The question addressed here is which thickness of a film with (10-10) faces yields a surface energy of 0.464 J/m² for PdTe2 (CdI2 type), within 0.010 J/m². It is answered by PBEsol calculations in Quantum ESPRESSO. The set of settings for which runs are possible is limited to 3.5, 7, 10.5 and 14 Å.

The search is started at 14 Å, which yields 0.582 J/m². Since the value at the extreme setting used first was too high, the search was continued on the only remaining side, with 7 Å. A value of 0.470 J/m² was obtained. The result therefore agrees with the target of 0.464 J/m² within the tolerance, so no further runs were made. In total, two runs were required.